## WTeSe (single layer): finding the right biaxial strain in its plane for a target minimum direct gap

We want the minimum direct gap of WTeSe (single layer) at 1.22 eV, within 0.01 eV, and need the biaxial strain in its plane that gets us there. Method: PBE, program: CP2K. The available settings are limited to 0, +1, +2 and +3 %, and the answer must be sought among these.

At 0 % the first run comes out at 1.32 eV. Since the first run already used an extreme setting and its value was too high, the search can only move one way. +2 % is next and gives 1.12 eV. Going by a linear estimate, about +1.0 %. The nearest setting is +1 %, giving 1.21 eV. That is within the tolerance, so the search stops here after three runs.